Using PBEsol in CP2K, I searched for the strain along [0001] under uniaxial stress at which WSiC2 (R3m) has a mean nearest-neighbour distance of 1.933 Å, within 0.001 Å. Settings other than 0, +0.75, +1.5 and +2.25 % could not be run, so only those values are covered.

Starting at 0 %, the result is 1.929 Å. Given that stretching a crystal usually moves its atoms apart and that the result is too low, +0.75 % is next. That run returned 1.933 Å. That is within tolerance of the target, so the search stops here.